The formation energy of 10 crystals of space group Fm-3m is calculated one by one with r2SCAN in the unnamed code until one comes to -3.467 eV/atom within 0.100 eV/atom.

The following values of mean nearest-neighbour distance come from earlier calculations on the candidates.

\begin{tabular}{lr}
\hline
candidate & mean nearest-neighbour distance (Å) \\
\hline
K3MoCl6 & 2.7577 \\
Fe7Ni & 2.5627 \\
ThGa12 & 2.4579 \\
Sr2NbGaO6 & 2.1351 \\
K3MoF6 & 2.3138 \\
K3MoI6 & 3.1570 \\
K2NaAlF6 & 2.0647 \\
TiPd7 & 2.7600 \\
TiCd2SiO6 & 1.9556 \\
K3MoBr6 & 2.9201 \\
\hline
\end{tabular}

Earlier results for crystals of space group Fm-3m show that those with a larger mean nearest-neighbour distance mostly have a higher formation energy. This trend guides the choice of candidates, and it applies only to crystals of space group Fm-3m.

First candidate: K3MoBr6, giving -1.562 eV/atom. The result exceeds the target. Next is K3MoF6, whose mean nearest-neighbour distance is smaller at 2.3138 Å, and it gives -2.866 eV/atom. Drawing a straight line through the last two results gives a mean nearest-neighbour distance near 2.0344 Å. K2NaAlF6, with 2.0647 Å, is the closest left and gives -3.473 eV/atom. This crystal is the one that was looked for. No further candidates are checked.